The question here: at what biaxial strain in the (0001) plane does the minimum direct gap of MoTeS (R3m) reach 1.531 eV, within 0.020 eV? We answer it with GLLB-SC calculations in GPAW. For the structures, we relied on a prior relaxation with PBE+D3(BJ). Calculations can be done at 0, +1.2, +2.4 and +3.6 % and at no other settings.

At 0 %, the first result is 1.667 eV. We started at the edge of the range and landed too high. From here the search can only go one way, so we try +1.2 %. This gives 1.530 eV.

This is within the tolerance, and no further runs are needed. Between the runs, interpolation suggests 1.531 eV is reached precisely at about +1.19 %.